The change in volume per atom of AlAgSe2 (I-42d) is to be brought to −0.842 %, within 0.100 %, by a suitable choice of pressure. The calculations use r2SCAN in the unnamed code. Runs are possible at 0.5, 1, 1.5 and 2 GPa, and not at any setting in between.

At 1 GPa, the first run yields −1.617 %.

With the result too low and only one point so far, a second run at 1.5 GPa is needed. It yields −2.376 %.

The last two results, joined by a straight line, reach the target at about 0.49 GPa. A run at 0.5 GPa, the nearest setting, gives −0.825 %.

The result lies within the tolerance, and the search stops here.